Search among crystals of space group Pmm2 for a set minimum direct gap

Using VASP with r2SCAN, we calculate the minimum direct gap of 10 crystals of space group Pmm2 one by one until one comes to 1.32 eV, within 0.10 eV.

Earlier calculations give the volume per atom of each candidate:

| candidate | volume per atom (Å³) |
|---|---|
| KLaHf2O6 | 13.7 |
| BaCaPI | 46.0 |
| BaSn2PbO6 | 14.0 |
| ZrHfGe2O6 | 13.8 |
| Ba2TaBiO6 | 17.7 |
| Al5GaAs6 | 22.8 |
| ScPb2BiO6 | 14.6 |
| ZnHgTeS | 27.0 |
| AlGa3Sb3P | 26.6 |
| AlGa3P3N | 17.5 |

The choice is guided by earlier results for crystals of space group Pmm2: where the volume per atom is larger, the minimum direct gap is mostly smaller.

First, KLaHf2O6: the result is 4.34 eV. Since the value is above the target, we turn to BaCaPI, with a larger volume per atom of 46.0 Å³. It returns 1.33 eV. That meets the target of 1.32 eV within the tolerance. The search ends here, after two runs.